To find which of 16 crystals of three elements reaches a density of 5.2 g/cm³ within 0.1 g/cm³, the density is calculated for one candidate after another with r2SCAN in VASP 6.6.1. The table below lists the mean atomic mass already known for each candidate.

| candidate | mean atomic mass (u) |
|---|---|
| Ga3BiAs2 (P3m1) | 94.67 |
| KTaO3 (R-3m) | 53.61 |
| BiClO (P4/nmm) | 86.81 |
| Al2BiSb (P-4m2) | 96.18 |
| Ga4Sb3As (P3m1) | 89.89 |
| Ga3AsP2 (P3m1) | 57.67 |
| Al3InN4 (Pmm2) | 31.47 |
| Mg3ZnTe4 (I4/mmm) | 81.09 |
| Na3SBr (Pm-3m) | 36.19 |
| GaAl3N4 (Cm) | 25.84 |
| Sn2TeSe (P4/mmm) | 111.00 |
| YbZn2F2 (P-3m1) | 68.36 |
| Ga4SbP3 (Pm) | 61.70 |
| NiAuB3 (cubic perovskite) | 57.62 |
| NaFe2P2 (P-3m1) | 39.33 |
| CdSiN2 (P-4m2) | 42.13 |

In earlier results for crystals of three elements, the density is mostly higher when the mean atomic mass is higher. This is used to choose the next candidate. Starting with Na3SBr gives a density of 2.1 g/cm³. To bring the value up, Al2BiSb is taken next, with a higher mean atomic mass of 96.18 u. It gives 5.2 g/cm³. It matches the target of 5.2 g/cm³. Search complete after two runs.